We want the biaxial strain in the (001) plane that brings the mean nearest-neighbour distance of Ca2Cr2O5 (Pbam) to 2.045 Å, with a tolerance of 0.001 Å. To find it, we run calculations with PET-OMat-S in UPET at several settings. Keep in mind that results can be obtained for -2, -1, 0, +1 and +2 % only, so those are the settings we can check.

The first run, at 0 %, gives 2.038 Å. With the result too low, we use a piece of physics: stretching a crystal usually moves its atoms apart. That puts the next setting at +1 %, and the calculation gives 2.042 Å. The last two runs define a straight line that meets the target at around +1.8 %. At +2 %, the closest setting, we get 2.045 Å. This is within the tolerance, so the search ends here.